This search looks for the pressure at which the mean nearest-neighbour distance of Pt2SiGe (Pm) comes to 2.4416 Å, to within 0.0005 Å. PBEsol calculations, run in the unnamed code. Runs are possible only at 0, 2, 4 and 6 GPa.

First run at 6 GPa gives 2.4381 Å. Current result: too low. Because pressure usually brings the atoms closer together, 2 GPa is the setting to try next. The run gives 2.4449 Å.

The last two runs put the target at about 3.9 GPa on a straight line. The closest setting, 4 GPa, gives 2.4415 Å. Close enough to the target of 2.4416 Å. Search finished.